# Target minimum direct gap among crystals that contain indium

We want to find, among 13 crystals that contain indium, one with a minimum direct gap of 0.51 eV, give or take 0.10 eV. Candidates are calculated one after another with HSE06 in VASP. The crystal structures were relaxed beforehand with PBE.

Below, each candidate is listed with its known mean atomic mass.

```
candidate          mean atomic mass (u)
Ga2InAs3 (I-4m2)                     80
AlIn4Sb5 (I-4)                      110
GaIn2BN4 (Pm)                        46
Al2InSb2As (P3m1)                    81
InAu7O4 (C2/m)                      130
YSc8InN10 (P-1)                      35
AlIn2SbP2 (I-4m2)                    73
InF3 (ReO3 type)                     43
AlIn2P3 (I-4m2)                      58
Ga3InAsP3 (P3m1)                     61
GaInBi2O6 (P-6m2)                    70
Al3InSb4 (Pmm2)                      85
AlGaIn2N4 (Pmm2)                     48
```

Previous results for crystals that contain indium point to a trend: a higher mean atomic mass mostly comes with a smaller minimum direct gap. The search follows this trend.

1. The first candidate is YSc8InN10, and its minimum direct gap comes out as 1.95 eV.
2. This is above the target, so we move to a crystal with a higher mean atomic mass, namely AlIn2P3 (58 u), which gives 1.97 eV.
3. Against the rule of thumb, AlIn2P3 ends up further from the target. The mean atomic mass is therefore only part of the picture, and the search continues. Since the value is too high, a crystal with a higher mean atomic mass comes next. That is Al2InSb2As, at 81 u, and it yields 0.33 eV.
4. From a straight line through the last two results, the mean atomic mass we want is about 78 u. The nearest remaining candidate is Ga2InAs3 (80 u), giving 0.58 eV.

This is the crystal we were looking for, so the search ends here.